Among 11 crystals of space group R-3m, a crystal with a maximum zone-centre phonon frequency without LO shift of 204.58 cm⁻¹, within 10.00 cm⁻¹, is sought. Calculations with PET-OMat-S in UPET 0.3.1 are carried out for one candidate after another. For all candidates, the mean atomic mass is known beforehand. The values are listed below.

```
candidate   mean atomic mass (u)
Co3Pd                       70.8
Cd4SnSe3S2                  86.9
GdLuTe2                    146.9
Co3Pd2                      77.9
Na6SeC                      28.6
YPt3B                      137.0
Cs4PBr                     107.1
Na6TeC                      34.7
Hf2Ni3S2                    85.3
Li2GaNi3                    43.3
CoCu3                       62.4
```

The choice was guided by earlier results for crystals of space group R-3m, in which the maximum zone-centre phonon frequency without LO shift is mostly lower where the mean atomic mass is higher. The search begins with Na6SeC, which gives 396.81 cm⁻¹. The last value lies above the target. Moving to a higher mean atomic mass, Cs4PBr (107.1 u) is calculated, and 172.93 cm⁻¹ is obtained. A straight line through the last two results puts the target at a mean atomic mass of about 96.0 u. Of the remaining candidates, Cd4SnSe3S2 comes closest with 86.9 u, and it gives 208.08 cm⁻¹. The target of 204.58 cm⁻¹ is matched within the tolerance by this crystal, and the search was closed after three runs.